Target: a Young's modulus of 67.8 GPa, within 2.0 GPa, among 11 crystals that contain tellurium. Candidates are computed in turn with r2SCAN+D3(BJ) in VASP 6.6.1. The table lists the volume per atom of each candidate, as known from earlier calculations.

\begin{tabular}{lrr}
\hline
candidate & structure & volume per atom (Å³) \\
\hline
Sb4TeSe5 & Cm & 28.1 \\
InTe & P6\_3/mmc & 36.1 \\
Sb2Te2Se & Cm & 31.0 \\
Si2Te3S & P1 & 33.0 \\
AsPTe3 & C2/m & 27.9 \\
TeCO & R3m & 27.0 \\
CuTe & rock salt & 19.9 \\
Cd4Te3Se & Pmm2 & 33.0 \\
ZrTe2 & CdI2 type & 30.7 \\
ReTeS & P6\_3mc & 20.6 \\
NbTe2 & P6\_3/mmc & 27.1 \\
\hline
\end{tabular}

Among crystals that contain tellurium, those whose volume per atom is larger have mostly shown a lower Young's modulus in earlier results. The search uses this as a guide. First up is InTe, at 32.4 GPa. Since the result falls short of the target, the next candidate is chosen with a smaller volume per atom. This is NbTe2, with a volume per atom of 27.1 Å³, and its calculation yields 52.6 GPa. The linear estimate from the last two results is a volume per atom of about 20.3 Å³. The closest remaining candidate is ReTeS, at 20.6 Å³: 67.9 GPa. The result meets the target of 67.8 GPa, which ends the search with this crystal.